This search uses r2SCAN in GPAW to find the thickness of a hydrogen-capped film with (110) faces at which SiC (zinc blende) reaches a minimum direct gap of 2.891 eV within 0.040 eV. Keep in mind that the search is limited to the settings 6.2, 9.2, 12.3 and 15.4 Å, because runs can only be carried out at these.

At 15.4 Å, the starting point, the calculation yields 2.093 eV. With the starting setting at one extreme and its result too low, the remaining options all lay in one direction. Following that direction, 9.2 Å was run next and gave 2.434 eV. We are closer but not there yet. Continuing in the same direction to 6.2 Å, we find 2.890 eV. This meets the target within the tolerance, and the search stops here. All together, three runs were made.